At which biaxial strain in the (001) plane does the volume per atom of HfTiO4 (I-4m2) come to 12.50 Å³, within 0.01 Å³? We determine this with PBEsol in VASP 6.6.1. The available settings are -2.4, -1.6, -0.8 and 0 %, and no others.

The search begins at -1.6 %, where the result is 12.45 Å³. The value so far is too low. Since stretching a crystal usually gives it more volume, the next run moves to 0 %, which gives 12.56 Å³. A linear estimate from the last two runs places the target near -0.87 %. We run at -0.8 %, the closest setting available, and obtain 12.50 Å³. This is close enough to the target of 12.50 Å³, which ends the search after three runs.